# Searching crystals that contain tellurium for a wanted band gap

We want to find which of 13 crystals that contain tellurium has a band gap of 1.97 eV, within 0.10 eV. We calculate the band gap for one candidate at a time with HSE06 in VASP 6.6.1. Before these calculations, we relax the crystal structures with r2SCAN. Before the search, we collect the known mean atomic mass of every candidate in a table.

| candidate | structure | mean atomic mass (u) |
|---|---|---|
| PdPt3Te7Se | P1 | 138.7 |
| SnTe | CsCl type | 123.2 |
| Zn3CdTe4 | Pmm2 | 102.4 |
| ZrSnTe4 | Cmmm | 120.1 |
| Zn5Te4Se | I-4m2 | 91.6 |
| Pb3TeSe2 | P2/m | 151.2 |
| GaIn3Te2Se2 | F222 | 103.4 |
| ZnCdHg2Te4 | Pmm2 | 136.2 |
| TaNbTe8 | P422 | 129.5 |
| SrAg2Te2 | P-3m1 | 111.7 |
| SrMgTe2 | R-3m | 91.8 |
| MgZnTeSe | Cc | 74.1 |
| Hg4TeSe2S | P4/mmm | 140.0 |

The choice follows a trend from earlier results. In crystals that contain tellurium, the band gap is mostly smaller when the mean atomic mass is higher.

Our first calculation treats Hg4TeSe2S and gives a band gap of 0.00 eV.

Because the result is too low, we move to a lower mean atomic mass and choose SrMgTe2 (91.8 u). Its result is 2.46 eV.

We fit a straight line to the last two results and obtain a mean atomic mass of about 101.4 u for the target. The closest remaining candidate, Zn3CdTe4 with 102.4 u, gives 1.98 eV.

This matches 1.97 eV within the tolerance, so the search ends here after three runs.